For CoNi3Si2Ge2 (P4mm), the strain along [001] under uniaxial stress is sought at which the transverse strain comes to 0.539 % (within 0.050 %). Calculations with PBEsol in GPAW were used for this. It should be kept in mind that calculations are possible at -1.6, -0.8, +0.8 and +1.6 % and at no other settings.

The first run, at -0.8 %, gives 0.260 %. The value so far is too low. Since a crystal that is stretched in one direction usually shrinks across it, the next run uses -1.6 %, which gives 0.533 %. The target of 0.539 % is thus met within tolerance, and the search stops here.